# Finding the strain along [0001] under uniaxial stress that gives BaSrCaMgSi2O8 (P3m1) the wanted mean nearest-neighbour distance

Using PBE in VASP 6.6.1, we look for the strain along [0001] under uniaxial stress at which BaSrCaMgSi2O8 (P3m1) has a mean nearest-neighbour distance of 1.844 Å, give or take 0.002 Å. Calculations are only available at the following settings: -3, -1.5, 0, +1.5 and +3 %.

The starting point is 0 %, with a result of 1.853 Å.

The value so far is too high. Since stretching a crystal usually moves its atoms apart, the next setting to try is -1.5 %, which gave 1.844 Å. That is inside the tolerance for a target of 1.844 Å, so we stop after two runs.